The question is at which biaxial strain in the (111) plane the mean nearest-neighbour distance of CaTe (rock salt) reaches 3.1377 Å, within 0.0020 Å. Calculations with PBEsol in VASP answer it. No settings other than -3, -2, -1 and 0 % were accessible to the calculations.

The search starts at 0 %, which gives 3.1498 Å.

The result is too high, and because stretching a crystal usually moves its atoms apart, the search moves to -1 %, where the value is 3.1380 Å. With this value inside the tolerance, no further runs are needed.